This example searches among 12 crystals that contain lanthanum. The goal is a transverse speed of sound of 1.43 km/s, within 0.10 km/s. Each run calculates one candidate with MACE-MPA-0 in MACE 0.3.16.

The mean atomic mass is known in advance for each crystal. Here are the values.

```
candidate             mean atomic mass (u)
KLaZr2O6 (P4/mmm)                    45.64
Ba3LaTaAl3O12 (Amm2)                 50.24
LaRuBi2O6 (R3)                       75.39
La4ZrHf2O12 (R-3)                    62.94
LaZn (CsCl type)                    102.14
LaY3Ta2Nb2O16 (C2)                   50.39
NaLa3Au2O6 (C2/m)                    77.47
La2Zn3Pt3 (Amm2)                    132.40
La3Y3TaNbSe14 (P1)                   93.77
LaNbSi2O8 (I-4m2)                    34.66
LaTlTe2 (R-3m)                      149.62
NaLaTi2O6 (Fm-3m)                    35.36
```

Among crystals that contain lanthanum, a higher mean atomic mass mostly goes with a lower transverse speed of sound. This is known from earlier results, and it guides our choice. The first candidate is Ba3LaTaAl3O12. Its transverse speed of sound comes out as 3.51 km/s. The value exceeds the target. Next is La2Zn3Pt3, with a higher mean atomic mass, namely 132.40 u. The calculation gives 1.47 km/s. This crystal meets the target of 1.43 km/s. We stop after two runs.